# A screen of crystals that contain boron by formation energy

To find a crystal with a formation energy of -0.567 eV/atom, within 0.070 eV/atom, candidates from a set of 12 crystals that contain boron are calculated one by one. The calculations use PBE in SIESTA. Listed below is the volume per atom for each candidate, known from calculations carried out earlier.

| candidate | structure | volume per atom (Å³) |
|---|---|---|
| AlBN2 | C2 | 9.13 |
| TaNb2WB4 | R3m | 11.94 |
| InB2PN2 | Cm | 15.76 |
| YNi2B2C | I4/mmm | 10.93 |
| Li3InB | Pm-3m | 16.65 |
| AlInBN3 | P2_1 | 10.24 |
| NbBO4 | I4_1/amd | 9.09 |
| ScB3N4 | P3m1 | 7.74 |
| AlBSb2 | R3m | 24.57 |
| Sr2BIN2 | R-3m | 23.85 |
| LuMg2B6 | Cmmm | 10.26 |
| ScBN2 | R3m | 10.14 |

Among crystals that contain boron, earlier results suggest that a larger volume per atom mostly goes with a higher formation energy. The search uses this to choose the next candidate.

The search starts with InB2PN2, whose formation energy turns out to be -0.226 eV/atom. Too high, so the next choice is YNi2B2C, whose volume per atom is smaller (10.93 Å³). The result is -0.555 eV/atom. With this result the search is complete. It took two runs in total.